At which shear strain between [110] and [001] does the mean nearest-neighbour distance of Al2SbP (P-4m2) reach 2.4630 Å, within 0.0005 Å? This is answered by calculations with r2SCAN+D3(BJ) in GPAW. Within this protocol, a run can be made at each of 0, +1.2, +2.4 and +3.6 %, and at no setting outside this list.

The first run, at +2.4 %, gives 2.4592 Å.

A second run at 0 % is needed, as the value is too low and one point alone cannot show which way to go. It yields 2.4664 Å.

Assuming a straight-line dependence through the last two runs, the target would be met at about +1.1 %. At +1.2 %, the nearest available setting, the result is 2.4629 Å.

With this the target of 2.4630 Å is met within the tolerance, and the search is complete.